We have 8 crystals that contain cobalt to choose from. We want one with a density of 4.554 g/cm³, give or take 0.200 g/cm³. Each candidate is calculated in turn with CHGNet 0.3.0 in the chgnet package. The table below gives the known mean atomic mass of each candidate.

```
candidate           mean atomic mass (u)
CoRu5Sn6 (C2/m)                    106.4
Li4ZnIn2Co (R3m)                    47.7
NbFeCoSi (F-43m)                    58.9
CdCo2O3 (Cm)                        46.4
La2AlCoO6 (P4/mmm)                  46.0
Mn2CoAu (P4/mmm)                    91.4
Co3RuSi4 (R3)                       48.8
Al2Co (CdI2 type)                   37.6
```

Earlier results give us a rule of thumb for crystals that contain cobalt. When the mean atomic mass is higher, the density is mostly higher too. This guides which candidate we try.

1. First candidate: CdCo2O3. Its density is 5.619 g/cm³.
2. The result is too high. We move to a lower mean atomic mass and take Al2Co (37.6 u). It gives 4.602 g/cm³.

The search is over after two runs: this crystal is the one we were looking for.